The search concerns NaH (rock salt) and asks which pressure brings its band gap to 3.76 eV, within 0.03 eV. The answer is obtained from PBE calculations in Quantum ESPRESSO. Calculations are available only at 0, 3, 6 and 12 GPa.

The first run, at 6 GPa, gives 4.08 eV. This is above the target. As a single run does not show which direction to take, a second run is made at 12 GPa. It gives 4.29 eV. On a linear estimate from the last two points, the target would be met at about -3.1 GPa. A run at 0 GPa, the nearest setting available, gives 3.76 eV. The value is thus close enough to the target of 3.76 eV, and the search concludes.